# Volume per atom of crystals of space group F-43m that contain palladium: selection of a candidate

The aim is to find which of 9 crystals of space group F-43m that contain palladium has a volume per atom of 12.32 Å³, within 0.40 Å³. The volume per atom is calculated for one candidate at a time with PET-OMat-S in UPET. The following table gives the known mean atomic mass of every candidate.

```
candidate  mean atomic mass (u)
InAuPdBi                    157
CoNi2Pd                      71
FeCoPd2                      82
ZnBe4Pd                      35
ZrHfAlPd                    101
InAuPdSb                    135
LaGdPd4                     120
Al4NiPdO8                    29
ZnNiAuPd                    107
```

The choice was guided by earlier results for crystals of space group F-43m that contain palladium, in which a higher mean atomic mass mostly comes with a larger volume per atom.

The first candidate is ZrHfAlPd, with a volume per atom of 18.66 Å³. Because the result is too high, ZnBe4Pd is calculated next, as its mean atomic mass of 35 u is lower. It gives 9.83 Å³. The value is below the target, and CoNi2Pd, with a higher mean atomic mass of 71 u, is tried next. It gives 12.20 Å³. The result matches the target of 12.32 Å³, so this is the crystal sought. The search took three runs.